We look for a volume per atom of 18.017 Å³, within 0.200 Å³, among 11 crystals of space group F-43m. The candidates are calculated one after the other with PBEsol, run in VASP. The mean atomic mass is already known for every candidate. It is listed below.

```
candidate   mean atomic mass (u)
SrCaHfPbO6                    61
MgAl4CuO8                     23
MnNiPdGe                      73
KLaTiSnO6                     44
PrInPt4                      173
BaTaAlPbO6                    65
AlAgPtRu                     108
TiTaRuW                      128
CaZrRuPbO6                    54
HfTaZnRe                     153
ScHfIr4                      165
```

Among crystals of space group F-43m, a higher mean atomic mass has mostly gone with a larger volume per atom in earlier results. This helps us decide which candidate to try. The search opens with TiTaRuW, whose volume per atom turns out to be 15.278 Å³. The value is below the target. We therefore choose PrInPt4, which has a higher mean atomic mass of 173 u, and obtain 18.087 Å³. We are now within the tolerance, so this is the crystal the search was meant to find.